The question here is at which pressure the band gap of HfSn2Pb3O9 (P4/mmm) reaches 1.315 eV, within 0.030 eV. Calculations with PBE in SIESTA are used to answer it. Calculations are available only at the following settings: 0, 2.5, 5 and 10 GPa.

We begin at 10 GPa and obtain 1.822 eV. Starting at the limit of the range, the first run gave too high a value. The remaining settings all lie on one side of it. Of these, 5 GPa comes next. Its run gives 1.508 eV. From a linear estimate based on the last two runs, the target should be reached near 1.9 GPa. The closest setting we can use is 2.5 GPa, and it yields 1.332 eV. Since this agrees with 1.315 eV within the tolerance, the search is complete after three runs.